Question: which of 15 crystals that contain lanthanum has a band gap of 0.85 eV, within 0.20 eV? The band gap is calculated for one candidate at a time with LDA in the unnamed plane-wave code.

Listed below is the mean atomic mass of each candidate, known in advance.

| candidate | structure | mean atomic mass (u) |
|---|---|---|
| La2InNi2 | P4/mbm | 102.01 |
| LaAlO3 | cubic perovskite | 42.78 |
| LaRuPO | P4/nmm | 71.74 |
| LaOF | P4/nmm | 57.97 |
| LaNi2Ge2 | I4/mmm | 80.31 |
| LaIrSi3 | I4mm | 83.08 |
| LaMg2 | cubic Laves | 62.51 |
| LaZnSbO | P4/nmm | 85.51 |
| LaTiO2N | P2_1 | 46.56 |
| La2S3 | Pnma | 74.80 |
| La2O3 | Ia-3 | 65.16 |
| LaNbO4 | I4_1/a | 49.30 |
| LaN | P6_3mc | 76.46 |
| LaCrO3 | cubic perovskite | 47.78 |
| LaN | rock salt | 76.46 |

As earlier results for crystals that contain lanthanum show, a higher mean atomic mass usually means a smaller band gap. Candidates are chosen with this in mind.

Run 1: LaZnSbO, with 0.00 eV. Since the result falls short, LaN (P6_3mc) is chosen for its lower mean atomic mass of 76.46 u. Result: 0.93 eV. That matches the target of 0.85 eV, and the search ends after two runs.